For AlCuTe2 (I-42d), we seek the biaxial strain in the (001) plane that brings the maximum zone-centre phonon frequency without LO shift to 324.3 cm⁻¹, allowing a deviation of 0.7 cm⁻¹. The values come from unnamed-code calculations with PBEsol. Calculations are available at -2.4, -1.6, -0.8 and 0 % and at no other settings.

Starting at 0 % gives a value of 314.9 cm⁻¹. Too low a value from the first run, made at the end of the available range, leaves only one direction open. The next run therefore uses -0.8 % and gives 319.7 cm⁻¹. According to a straight line through the two most recent results, the target lies at about -1.57 %. Since the nearest setting available is -1.6 %, the next run is made there and gives 324.4 cm⁻¹. With this result inside the tolerance, the search stops here, having taken three runs.

All runs described above are collected in the following table, in the order in which they were carried out.

```
strain (%)  max. phonon at Γ, no LO shift (cm⁻¹)
0                                          314.9
-0.8                                       319.7
-1.6                                       324.4
```